**Tuning the volume per atom of Li2O (antifluorite) through the pressure**

The aim is to find the pressure at which the volume per atom of Li2O (antifluorite) reaches 7.012 Å³ within 0.050 Å³. Each run uses r2SCAN in VASP 6.6.1. Only the settings 0, 4, 8, 12 and 16 GPa are available for calculation.

The first run, at 0 GPa, gives 7.967 Å³. The last result was too high. The relevant physical fact is that pressure lowers the volume per atom. Accordingly, 8 GPa was chosen next. This run gave 7.412 Å³. Drawing a straight line through the last two runs gives about 13.8 GPa. At 12 GPa, the nearest available setting, the result is 7.195 Å³. A linear estimate gives about 15.4 GPa. The nearest setting that can be used is 16 GPa. It gives 6.998 Å³. The target is met within the tolerance. The search ends with this run.